TiVMnFe (P4mm): the pressure is sought at which the Fermi velocity equals 3.692 ×10⁵ m/s within 0.010 ×10⁵ m/s. Runs use PBEsol in SIESTA 5.4.2. The available settings are limited to 0, 2.5, 5 and 10 GPa.

The first run, at 0 GPa, gives 3.475 ×10⁵ m/s. The first run used the setting at one end of the range, and its value came out too low. That leaves only the settings on one side, so 2.5 GPa is tried next. It gives 3.539 ×10⁵ m/s. By a linear estimate the target lies at about 8.5 GPa. The next run is at the nearest available setting, 10 GPa: 3.696 ×10⁵ m/s. The result lies within tolerance. Total: three runs.